### Finding the strain along a shortest lattice vector under uniaxial stress that gives ZrHfTeO3 (single layer) a chosen band gap

We look for the strain along a shortest lattice vector under uniaxial stress at which ZrHfTeO3 (single layer) has a band gap of 1.00 eV, within 0.01 eV, using PBEsol in VASP. Only the settings -1, 0, +1 and +2 % are available for runs.

We start at 0 % and obtain 1.07 eV. The result lies too high. A single run shows no direction, so we add one at -1 %, giving 1.10 eV.

A straight line through the two latest results hits the target at about +2.3 %. The closest setting is +2 %, with a result of 0.90 eV. With the target between the results at 0 % and +2 %, we choose +1 % next and obtain 1.00 eV. That is within the tolerance, which ends the search after four runs.

All of the runs mentioned so far are collected below in the order they were made.

```
strain (%)	band gap (eV)
0	1.07
-1	1.10
2	0.90
1	1.00
```